The mean nearest-neighbour distance of Ta3WMo2 (Amm2) is calculated at several values of thickness of a film with (010) faces with r2SCAN in the unnamed code, until it reaches 2.6117 Å to within 0.0040 Å. Runs can be carried out at 4.8, 6.4, 8 and 9.6 Å, and nowhere in between.

A first run at 6.4 Å yields 2.5723 Å.
The value is below the target. One run alone does not indicate the direction, so a second is made at 8 Å, giving 2.5944 Å.
The last step went the right way but not far enough, so the next run is at 9.6 Å. It gives 2.6126 Å.
That is close enough to the target of 2.6117 Å, and the search stops after three runs.